# Finding a crystal with a given ionisation energy among films that contain oxygen

Which of 12 films that contain oxygen has an ionisation energy of 6.49 eV, within 0.10 eV? We calculate the ionisation energy with r2SCAN in VASP 6.6.1, one candidate at a time. All calculations start from structures previously relaxed with PBE.

The band gap of each candidate is known from earlier calculations and is listed in the table below.

<table>
<tr><th>candidate</th><th>crystal structure</th><th>film</th><th>band gap (eV)</th></tr>
<tr><td>SnO2(100)</td><td>I4/m</td><td>16.2 Å</td><td>0.95</td></tr>
<tr><td>Ge6P2N4O3(110)</td><td>–</td><td>9 Å, P at the surface</td><td>0.72</td></tr>
<tr><td>SnSiO4(110)</td><td>I4_1/amd</td><td>11.6 Å</td><td>2.31</td></tr>
<tr><td>TiWO4(001)</td><td>P2_1/c</td><td>9.9 Å</td><td>0.42</td></tr>
<tr><td>Al4GeO8(001)</td><td>C2/m</td><td>22.9 Å</td><td>2.52</td></tr>
<tr><td>ZrO2(100)</td><td>Pca2_1</td><td>13.3 Å</td><td>4.05</td></tr>
<tr><td>NaNO2(010)</td><td>Imm2</td><td>13.7 Å</td><td>2.29</td></tr>
<tr><td>ZrTiO4(100)</td><td>I-4m2</td><td>7.8 Å</td><td>3.32</td></tr>
<tr><td>Bi2TeO2(101)</td><td>I4/mmm</td><td>11.5 Å</td><td>0.84</td></tr>
<tr><td>TaNbO5(100)</td><td>Pmn2_1</td><td>9.6 Å</td><td>2.48</td></tr>
<tr><td>ScAlO3(100)</td><td>C2/m</td><td>10.6 Å</td><td>3.33</td></tr>
<tr><td>La2SO2(11-20)</td><td>P-3m1</td><td>10.2 Å</td><td>2.84</td></tr>
</table>

For films that contain oxygen, earlier results suggest that the ionisation energy is mostly higher where the band gap is larger. We use this as a guide.

The search begins with ZrO2(100), for which the ionisation energy is 7.54 eV. Since the result is above the target, the next candidate should have a smaller band gap. We choose ScAlO3(100) (3.33 eV), which gives 7.68 eV. With ScAlO3(100), the result moved the wrong way. The rule of thumb is only a rough guide, and the band gap is not all that matters. We carry on. Since the result is above the target, the next candidate should have a smaller band gap. We choose NaNO2(010) (2.29 eV), which gives 6.58 eV. This crystal meets the target within the tolerance, and no further candidates need to be checked.